The aim is to find the biaxial strain in the (0001) plane at which the minimum direct gap of MoTeSe (R3m) reaches 1.293 eV, within 0.010 eV. This is determined by calculations with PBE+rVV10L in VASP 6.6.1. All calculations were performed on structures that had been relaxed beforehand with PBE+D3(BJ). Runs can be carried out at 0, +1, +2 and +3 % only.

An initial calculation at 0 % yields 1.389 eV. At the extreme setting used first, the computed value is too high. The remaining settings lie on a single side, and +2 % is taken next. It gives 1.205 eV. The straight line through the two latest results crosses the target at about +1.0 %. Accordingly, the next run is made at +1 %, the closest available setting. It gives 1.295 eV. The result matches the target within the tolerance, and the workflow stops after three runs.

A complete record of the runs described above, in the order of execution, is given below.

| strain (%) | minimum direct gap (eV) |
|---|---|
| 0 | 1.389 |
| 2 | 1.205 |
| 1 | 1.295 |